# NaSbTeSe (single layer): control of the band gap by variation of the strain along a shortest lattice vector under uniaxial stress

Calculations with r2SCAN+D3(BJ), performed in GPAW, are used to find the strain along a shortest lattice vector under uniaxial stress that brings the band gap of NaSbTeSe (single layer) to 0.372 eV within 0.004 eV. The structures used here were obtained from a previous relaxation with PBEsol. Only the settings -1.2, 0, +1.2 and +2.4 % could be sampled in the runs.

A first run at 0 % gives 0.324 eV.

The result falls short of the target. The direction of change cannot be inferred from one run alone, so a second run is made at +1.2 %. It gives 0.371 eV.

This is within the tolerance of the target, 0.372 eV, and the search was ended after two runs.